## Finding the biaxial strain in the (0001) plane that gives ZnS (P6_3mc) the wanted band gap

Using PBEsol in GPAW 26.7.0, we look for the biaxial strain in the (0001) plane at which ZnS (P6_3mc) has a band gap of 1.94 eV, give or take 0.01 eV. The settings we can compute are limited to 0, +0.5, +1 and +1.5 %.

The first run, at 0 %, gives 2.09 eV.

A first run at the outermost setting gave a value that was too high. The only way to go from there is toward the other end, so we tried +1 % next and got 1.99 eV.

A linear estimate based on the last two runs gives about +1.50 %. The closest available choice is +1.5 %, which yields 1.94 eV.

This is close enough to the target of 1.94 eV, and the search ends after three runs.